We search for the biaxial strain in the (0001) plane at which the density of InMo6Se8 (R-3) reaches 7.267 g/cm³ within 0.010 g/cm³, using PBEsol calculations in VASP. The available settings are limited to -1, 0, +1 and +2 %.

Our starting point is +1 %, with a result of 7.076 g/cm³. The current value is too low. Since stretching a crystal usually lowers its density, the next run uses 0 % and gives 7.173 g/cm³.

A linear estimate from the last two runs places the target near −1.0 %. We run the closest available setting, −1 %, and obtain 7.274 g/cm³. The search therefore ends after three runs, since the result falls within the tolerance.